Calculations with PBEsol in GPAW 26.7.0 are used to find which of 9 crystals that contain titanium has a formation energy of -0.5455 eV/atom, within 0.0900 eV/atom. They are made for one candidate at a time.

The following table lists the known mean atomic mass of every candidate.

```
candidate   structure  mean atomic mass (u)
HfTiMo2Si4       Pmm2                    66
HfTiGe2O8        Pmm2                    42
Rb4TiPtF12      P-3m1                    45
ZrTi2C       P6_3/mmc                    50
TiVMnFe          P4mm                    52
TiNb2MoN4        P2/m                    48
Ba3Ti2NbO9       Cmmm                    50
Ti3CN2           C2/c                    31
TiTaMoC3         P3m1                    60
```

Earlier results for crystals that contain titanium show that those with a higher mean atomic mass mostly have a higher formation energy. This guides the choice of the next candidate.

Starting with Ti3CN2, we find a formation energy of -1.6059 eV/atom. This is too low, so the next candidate should have a higher mean atomic mass: HfTiGe2O8, with a mean atomic mass of 42 u. It gives -2.3275 eV/atom. Against expectation, HfTiGe2O8 ends up further from the target. The mean atomic mass is a guide, not a law, and the search continues. To bring the value up, we move to a higher mean atomic mass and take TiTaMoC3, at 60 u. The calculation gives -0.5438 eV/atom. With this, the crystal that matches the target of -0.5455 eV/atom has been found.